# Finding a wanted formation energy among crystals that contain aluminium

The search covers 13 crystals that contain aluminium. The goal is a formation energy of −1.5081 eV/atom within 0.1000 eV/atom, calculated for each candidate in turn with LDA in Quantum ESPRESSO 7.5. The following table shows, for each candidate, the mean nearest-neighbour distance that earlier calculations report.

| candidate | mean nearest-neighbour distance (Å) |
|---|---|
| ScAlO3 (R3c) | 1.897 |
| AlAs (rock salt) | 2.609 |
| AlRu (CsCl type) | 2.559 |
| Ti3AlCu2 (P4/mmm) | 2.653 |
| AlAgGe (half-Heusler) | 2.620 |
| AlInCu2O4 (C2/m) | 1.864 |
| LiAlPtSn (F-43m) | 2.725 |
| GaAlP2 (P-4m2) | 2.342 |
| Al3In2As3P2 (R3m) | 2.439 |
| NbAlO4 (P-4m2) | 1.887 |
| TaAl2Ni (I-4m2) | 2.646 |
| AlIn3B2N6 (P31m) | 1.745 |
| YAlN2 (P3m1) | 1.963 |

Past results for crystals that contain aluminium guide the search. In these crystals a larger mean nearest-neighbour distance mostly means a higher formation energy.

For LiAlPtSn, the first candidate, you obtain −0.5762 eV/atom. Since the value exceeds the target, Al3In2As3P2 comes next, with a smaller mean nearest-neighbour distance of 2.439 Å. It gives −0.3638 eV/atom. With Al3In2As3P2, the value moves the wrong way. The mean nearest-neighbour distance does not tell the whole story, so you keep searching. Since the value exceeds the target, YAlN2 comes next, with a smaller mean nearest-neighbour distance of 1.963 Å. It gives −1.5215 eV/atom. The value is close enough to −1.5081 eV/atom, so this crystal is the answer.